# The maximum instantaneous d-shell moment of crystals that contain titanium and the search for a target value

In this section I try to find which of 13 crystals that contain titanium has a maximum instantaneous d-shell moment of 1.199 μB to within 0.020 μB, calculating the maximum instantaneous d-shell moment of one candidate after another with PBEsol+DMFT in w2dynamics 1.1.5 on the bands of Quantum ESPRESSO 7.5. For the structures, I used geometries that had been relaxed earlier with r2SCAN. The calculations assume a paramagnet at 600 K.

For each of the candidates, the maximum lasting d-shell moment had already been calculated previously, and the values are listed below.

```
candidate   structure  max. lasting moment of a d shell (μB)
Ti2In        P6_3/mmc                                  0.472
Ti3SnC          Pm-3m                                  0.252
SrTiO3         P2_1/m                                  0.027
Ti2N2O         Cmc2_1                                  0.051
Zr2Ti2CN3         R3m                                  0.114
Ti3Ru            Cmcm                                  0.210
TiTaSi3Ge          C2                                  0.064
Ti2In5         P4/mbm                                  0.411
TiNbSi3Ge          C2                                  0.037
Ti2VSi4Ge2       C222                                  0.133
HfTiCl6         Fm-3m                                  1.922
TiW              Cmmm                                  0.227
TiGe        NiAs type                                  0.080
```

Previous results for crystals that contain titanium reveal a tendency for a larger maximum lasting d-shell moment to accompany a larger maximum instantaneous d-shell moment, and the candidates were chosen with this in mind.

The first calculation was done for Ti3SnC, and the result is 1.629 μB. The result is too high, which points to a smaller maximum lasting d-shell moment. The next candidate is therefore TiNbSi3Ge, with a maximum lasting d-shell moment of 0.037 μB, and it gives 1.715 μB. This does not fit the rule of thumb, since the result for TiNbSi3Ge is further from the target, which means that more than the maximum lasting d-shell moment is involved, and the search continues. Since the result is too high, I chose a crystal with a smaller maximum lasting d-shell moment next, namely SrTiO3 (0.027 μB), and it gives 1.198 μB. That is within the tolerance, which identifies this crystal as the one being searched for.